### Adjusting the biaxial strain in the (0001) plane to reach a target density in AlGa3O6 (R3)

The question was at which biaxial strain in the (0001) plane the density of AlGa3O6 (R3) comes to 5.210 g/cm³, within 0.010 g/cm³. I answered it by calculations with GFN1-xTB in tblite 0.8.0. Only the settings -1, 0, +1 and +2 % can be run, and no values in between.

A first run at 0 % gave a value of 5.339 g/cm³. It is known that stretching a crystal usually lowers its density. As the value was too high, the next run used +2 %, and the result was 5.205 g/cm³. As this is within the tolerance, no further runs were needed. The search took two runs in total. If one interpolates between the runs, a value of exactly 5.210 g/cm³ corresponds to about +1.93 %.